Search among crystals of space group Immm that contain nitrogen for a given shear modulus

The aim is to find which of 9 crystals of space group Immm that contain nitrogen has a shear modulus of 130.86 GPa, within 1.00 GPa. The shear modulus is calculated for one candidate at a time with PET-MAD-S 1.6 in UPET. Earlier calculations give the formation energy for every candidate, as shown in the following table.

| candidate | formation energy (eV/atom) |
|---|---|
| Zr4Hf3N7 | -1.957 |
| Y2Sc2InN5 | -1.636 |
| Hf3CN2 | -1.713 |
| Sc3In2N5 | -1.300 |
| Zr2HfCN2 | -1.729 |
| ScTi2N3 | -2.069 |
| HfTi4N5 | -1.966 |
| Ga2InN3 | -0.052 |
| YSc4N5 | -2.137 |

The candidates are crystals of space group Immm that contain nitrogen. For such crystals of space group Immm that contain nitrogen, earlier results link a higher formation energy with a lower shear modulus in most cases. The choice relies on this link.

The first calculation, for HfTi4N5, yields a shear modulus of 147.30 GPa. The result is too high, so the next candidate has a higher formation energy: Sc3In2N5, at -1.300 eV/atom. It gives 125.93 GPa. On a linear estimate, the target corresponds to a formation energy of about -1.454 eV/atom. Among the candidates not yet tried, Y2Sc2InN5 is closest with -1.636 eV/atom. Its result is 122.39 GPa. The result for Y2Sc2InN5 moved away from the target, against the rule of thumb, so formation energy alone does not decide the outcome. The search continues. Since the value is below the target, a crystal with a lower formation energy is chosen next. This is Zr4Hf3N7 (-1.957 eV/atom), which gives 131.08 GPa. This crystal meets the target, which ends the search.